**Finding the biaxial strain in the (001) plane that gives Hf2TiNbN4 (Pmn2_1) a chosen volume per atom**

We want to find the biaxial strain in the (001) plane at which Hf2TiNbN4 (Pmn2_1) has a volume per atom of 10.625 Å³, to within 0.030 Å³. The calculations are done with rSCAN in VASP 6.6.1. In this protocol, the allowed settings are fixed to -2, -1, 0, +1 and +2 %. Intermediate settings cannot be run.

Run 1 is made at -2 %. Result: 10.490 Å³.

Known from physics: stretching a crystal usually gives it more volume. With the current value too low, the search moves to -1 % and obtains 10.642 Å³. The target is reached within the tolerance after two runs, and the search is complete.